A search among crystals of space group Imm2 for a specified maximum zone-centre phonon frequency without LO shift

This brief records a search among 13 crystals of space group Imm2 for a maximum zone-centre phonon frequency without LO shift of 557 cm⁻¹ (tolerance 10 cm⁻¹). Each candidate is calculated in turn with SevenNet at the SevenNet-l3i5 level.

For each candidate, the mean nearest-neighbour distance has already been calculated. These values are as follows.

```
candidate,mean nearest-neighbour distance (Å)
Ti3SiO4,2.096
Al2Ga2InP5,2.393
TaVN2,2.142
Mg7Te2Se2S3,2.553
Si2Ge2PbC,2.124
Zn3Sn2O5,2.047
TaNbAsP,2.569
BaSrCuO3,2.181
Sc2GeTe2Se2,2.735
Mg3Se2S,2.512
YScAlN3,2.160
SrRu2PbO6,2.112
Ga5AsP4,2.388
```

Previous calculations on crystals of space group Imm2 show that a lower maximum zone-centre phonon frequency without LO shift is mostly found together with a larger mean nearest-neighbour distance. The next candidate is chosen with this in mind.

1. TaVN2 is calculated first. Its maximum zone-centre phonon frequency without LO shift is 531 cm⁻¹.
2. Since the value falls short of the target, the next candidate has a smaller mean nearest-neighbour distance. This is SrRu2PbO6 (2.112 Å), which yields 545 cm⁻¹.
3. The last value being too low, Ti3SiO4 follows, with a smaller mean nearest-neighbour distance of 2.096 Å. It returns 556 cm⁻¹.

This crystal therefore meets the requirement, and the search concludes after three runs.